## WMoS4 (P-6m2): in-plane stress against biaxial strain in the (0001) plane

At which biaxial strain in the (0001) plane does the in-plane stress of WMoS4 (P-6m2) reach 4.09 GPa, within 0.50 GPa? Calculations with PBE+D3(BJ) in VASP answer this. We can run the calculation at -2, -1, +1 and +2 % only.

At +2 %, the first run gives 5.39 GPa.
The current value is too high. Physics tells us that more stretching needs more tensile stress. This points to +1 %, which gives 2.76 GPa.
No available setting hits 4.09 GPa. It lies between the results for +1 % and +2 %, and both are outside the tolerance. The best is +2 %, with 5.39 GPa. A straight line between the two results gives about +1.5 %.